## Selecting from crystals that contain tin by volume per atom

We searched 13 crystals that contain tin for one with a volume per atom of 19.1 Å³, to within 0.7 Å³. Candidates were calculated one after the other with MACE-MPA-0 in MACE.

The following table gives the known mean atomic mass of each candidate.

```
candidate                 mean atomic mass (u)
Si4Sn5C7 (P3m1)                          49.37
Ba2TiSnO6 (Pmm2)                         53.72
VGeSnC (P3m1)                            63.57
KSnI3 (cubic perovskite)                107.70
Ni3Cu2Ag3Sn4 (P2/m)                      91.80
ScPdSn (half-Heusler)                    90.03
CuAgAu4Sn6 (P3m1)                       139.30
Sn4Te3Se (P4/mmm)                       117.08
NiCu2SnS4 (I-42m)                        54.09
SrSnO3 (P4/mbm)                          50.87
Nb6AlSnC2 (Fm-3m)                        72.72
AuSn4 (I4_1/a)                          134.36
ZrSnPb2O6 (I4mm)                         72.03
```

For crystals that contain tin, earlier results indicate that the volume per atom is mostly larger where the mean atomic mass is higher. The choice of candidates follows this trend.

We started with KSnI3, which gives 48.8 Å³. The value lies above the target. A crystal with a lower mean atomic mass is therefore next: Si4Sn5C7, whose mean atomic mass is 49.37 u. It gives 14.7 Å³. From the last two results, a straight line suggests a mean atomic mass of about 56.90 u. The nearest candidate still available is NiCu2SnS4, with 54.09 u, and its result is 19.2 Å³. With this result, the crystal is identified after three runs.